Finding the biaxial strain in the (0001) plane that gives SrGaSiH (P3m1) a chosen Poisson's ratio

Our task is to find the biaxial strain in the (0001) plane at which SrGaSiH (P3m1) has a Poisson's ratio of 0.191, within 0.002. Calculations with PBEsol, run in Quantum ESPRESSO, will answer it. The choice is restricted to -2, -1, 0, +1 and +2 %, since these are the only settings at which a run can be made.

The first run, at 0 %, gives 0.179. The value is too low, but from one run we cannot tell the direction. So we try -2 %, which gives 0.202. By a straight-line estimate from the two latest runs, we need about -1.0 %. The closest setting is -1 %, which gives 0.190. This is within the tolerance, and the search ends here after three runs.